Using PBE in the unnamed code, the maximum gap near the Fermi level is calculated candidate by candidate until one of the 8 cobalt-doped crystals comes within 0.03 eV of 0.93 eV. For each candidate, the distance to the site's neighbours is already known from earlier calculations:

```
candidate	crystal structure	defect	mean distance to neighbours (Å)
RuS2	Pnnm	Co-doped, cell of 24 atoms	2.326
Cr4AlCuS8	F-43m	Co-doped, cell of 28 atoms	2.320
NaLiTaNbO6	R3	Co-doped, cell of 40 atoms	2.214
InCuO2	R-3m	Co-doped, cell of 28 atoms	2.093
ScAlGa2N4	P-42m	Co-doped, cell of 32 atoms	1.962
ZnPt3O6	Cmmm	Co-doped, cell of 40 atoms	1.947
GeC	wurtzite	Co-doped, cell of 48 atoms	1.929
SrLiSbS3	P2_1/c	Co-doped, cell of 24 atoms	2.349
```

Guided by earlier results for cobalt-doped crystals, the search assumes that a larger distance to the site's neighbours mostly means a smaller maximum gap near the Fermi level. A first calculation for Co-doped InCuO2 yields a maximum gap near the Fermi level of 0.29 eV. Too low. The search turns to Co-doped GeC, whose distance to the site's neighbours of 1.929 Å is smaller, and finds 1.06 eV. A linear estimate from the last two results gives a distance to the site's neighbours of about 1.957 Å. With 1.962 Å, Co-doped ScAlGa2N4 is the closest of the remaining crystals, and it yields 0.57 eV. A straight line through the last two results puts the target at a distance to the site's neighbours of about 1.938 Å. Of the remaining candidates, Co-doped ZnPt3O6 comes nearest (1.947 Å), and it gives 0.57 eV. After four runs, the search ends without a match. Judging from the computed results and the search rule, the distance to the site's neighbours of the wanted crystal is expected to lie between 1.929 Å and 1.947 Å. No remaining candidate has a distance to the site's neighbours in that interval. The closest result was that of Co-doped GeC, with 1.06 eV.